For ZrHfCl8 (P2), the volume per atom should reach 30.0 Å³, give or take 0.2 Å³. The setting varied is the share of Cl replaced by Br, and each run uses PBE+D3(BJ) in VASP. Runs are available only at the following settings: 0, 25, 50, 75 and 100 %.

At 75 %, the starting point, the result is 31.2 Å³. Too high so far. To find out which way to move, a second run is done at 25 %, with a result of 28.8 Å³. A straight line through the last two runs reaches the target at about 50 %. The nearest available setting is 50 %, which gives 30.0 Å³. This result is close enough to the target of 30.0 Å³, and the search stops after three runs.